The aim was to find the biaxial strain in the (0001) plane that brings the mean nearest-neighbour distance of Si5Sn3 (R3m) to 2.5486 Å, within 0.0030 Å. I calculated it with PBE in the unnamed code. Calculations are possible at -2, -1, 0, +1 and +2 % only, and at no other setting.

At 0 %, the first run gives 2.5223 Å.

So far the value is too low. Since stretching a crystal usually moves its atoms apart, I moved to +1 %, which gives 2.5350 Å.

Drawing a straight line through the last two points puts the target at about +2.1 %. At +2 %, the closest available setting, the result is 2.5480 Å.

This is within the tolerance, so I ended the search here.

The following table repeats each run described above, in the sequence in which it was made.

| strain (%) | mean nearest-neighbour distance (Å) |
|---|---|
| 0 | 2.5223 |
| 1 | 2.5350 |
| 2 | 2.5480 |